# Finding the biaxial strain in the (10-10) plane that gives Ga2InAs3 (P3m1) the wanted mean nearest-neighbour distance

Question for this entry: at which biaxial strain in the (10-10) plane does the mean nearest-neighbour distance of Ga2InAs3 (P3m1) come to 2.471 Å (within 0.002 Å)? I answer it with PBEsol runs in VASP 6.6.1. Runs are possible at -0.8, 0, +0.8 and +1.6 % and at no other setting.

First setting tried: 0 %. Result: 2.478 Å.

So far the result is too high. I know that stretching a crystal usually moves its atoms apart, so the next setting to try was -0.8 %. It gave 2.467 Å. I found no setting that works. Between the adjacent settings -0.8 % and 0 % the result passes through 2.471 Å, but neither run is within tolerance. The nearer one is -0.8 % at 2.467 Å. Drawing a straight line between the two results, I would expect the target at roughly -0.51 %.